Among 11 crystals of space group R-3m, we look for one with a band gap of 0.888 eV, within 0.100 eV. The band gap is calculated for one candidate at a time with HSE06@PBE in GPAW. The crystal structures used here had been relaxed beforehand with a different method, PBEsol. To guide the choice, the table below gives the mean atomic mass of each candidate, which is known in advance.

```
candidate     mean atomic mass (u)
CaZnO2                        34.4
YTlTe2                       137.1
Cs4MgAs2Cl12                  59.5
Al3GaH12                      10.2
Zn2AlGa3O8                    35.4
Cs4ZrHfI12                   129.1
Ca2AsCl                       47.6
NaAsSe2                       64.0
NaLaSe2                       80.0
Na2BrF                        36.2
LiInO2                        38.4
```

In earlier results for crystals of space group R-3m, the mean atomic mass and the band gap have mostly moved in opposite directions, so that a higher mean atomic mass meant a smaller band gap. The search follows this trend.

The first candidate is Na2BrF, whose band gap comes out at 4.226 eV. This is too high, so the next candidate should have a higher mean atomic mass: YTlTe2, with 137.1 u. It gives 0.880 eV. The value now falls within the accepted range around the target, so this is the crystal the search was after.